### The search for a given formation energy among crystals of space group Pm that contain carbon

Among 12 crystals of space group Pm that contain carbon, one with a formation energy of 0.384 eV/atom within 0.040 eV/atom is sought. Candidates are calculated one after the other with PBEsol using GPAW. Earlier calculations provide the volume per atom for every candidate. These values are collected below.

| candidate | volume per atom (Å³) |
|---|---|
| GeSn6C | 27.57 |
| NbSiC2 | 11.81 |
| Ti4Ta2NbMoC8 | 10.36 |
| Si2Pb3C3 | 20.94 |
| ZnHgSi2B4C2 | 12.91 |
| ScRh6C2S2 | 13.16 |
| Si2Ge3C3 | 13.73 |
| Si5Ge8Sn6C | 24.09 |
| Si3GeC2N8 | 9.31 |
| HfTa2W3C6 | 10.78 |
| Si2Sn3C3 | 16.86 |
| Si2Ge5C5 | 13.16 |

The choice of candidates draws on earlier results for crystals of space group Pm that contain carbon, which indicate that a larger volume per atom mostly goes together with a higher formation energy.

The search begins with HfTa2W3C6, for which the calculation gives −0.324 eV/atom.

This value is too low, so a crystal with a larger volume per atom is considered next: Si2Pb3C3, whose volume per atom is 20.94 Å³. It gives 0.843 eV/atom.

Drawing a straight line through the two most recent results, the target corresponds to a volume per atom of roughly 16.94 Å³. Among the candidates left, Si2Sn3C3, with 16.86 Å³, lies closest, and its calculation gives 0.582 eV/atom.

The straight line defined by the last two results reaches the target at a volume per atom of approximately 13.76 Å³. The next calculation is therefore made for Si2Ge3C3, whose volume per atom of 13.73 Å³ is closest, and gives 0.416 eV/atom.

The deviation from the target lies within the tolerance. This crystal is accordingly the one sought, found after four runs.